We searched 11 crystals of space group Pm-3m for a crystal whose volume per atom equals 34.99 Å³ to within 0.80 Å³, calculating one candidate at a time with PBE in VASP 6.6.1.

The following table gives the mean atomic mass of each candidate, which was available beforehand.

| candidate | mean atomic mass (u) |
|---|---|
| Si3As2 | 47 |
| LiSc4 | 37 |
| Hf3OF3 | 87 |
| Si5P3 | 29 |
| Ba3Pb2 | 165 |
| Be3Te4 | 77 |
| ZnO4 | 26 |
| Gd | 157 |
| ScRh3Si | 76 |
| Ca3AsP | 45 |
| Ti3SiN | 37 |

Earlier results for crystals of space group Pm-3m had shown a tendency for those with a higher mean atomic mass to have a larger volume per atom as well, and the search made use of this.

For Ca3AsP, the first crystal calculated, the result was 30.35 Å³.

The value was below the target. A crystal with a higher mean atomic mass, ScRh3Si at 76 u, was calculated next and yielded 17.04 Å³.

The rule of thumb failed for ScRh3Si, whose result lay further from the target. The mean atomic mass alone was therefore not decisive, and the search went on. As the last result was too low, the search moved to a higher mean atomic mass and took Gd (157 u), giving 34.70 Å³.

This crystal was therefore the one sought, and the search ended.